We look for a minimum direct gap of 0.25 eV, within 0.04 eV, among 10 crystals that contain tellurium. Each candidate is calculated in turn with optB88-vdW in SIESTA. The crystal structures were relaxed beforehand with HSE06+D3, a different method from the one used for these values.

Each candidate's mean atomic mass is known beforehand:

```
candidate    structure  mean atomic mass (u)
P2Te2S            R-3m                  69.8
TeH4CN2         P2_1/c                  21.5
YSiTe3           P-31m                 100.0
In2Bi2Te3S3         Pm                 112.7
Y2Bi2Te3S3          Pm                 107.5
Sb2Te3            R-3m                 125.3
La2Te2S           R-3m                 113.0
Al2Bi2Te3S3         Pm                  95.1
Bi2Te2S           R-3m                 141.0
Bi2Sb2Te3S3         Pm                 114.0
```

To choose among the candidates, we use what earlier results show for crystals that contain tellurium: a higher mean atomic mass mostly comes with a smaller minimum direct gap.

The first candidate is In2Bi2Te3S3, with a minimum direct gap of 0.62 eV. The result is too high. We move to a crystal with a higher mean atomic mass, Sb2Te3 (125.3 u), which gives 0.17 eV. From the last two results, a straight line meets the target at a mean atomic mass of roughly 123.1 u. Among those left, Bi2Sb2Te3S3 is nearest with 114.0 u, and its result is 0.25 eV. So this crystal meets the target 0.25 eV, and no further candidates need to be checked.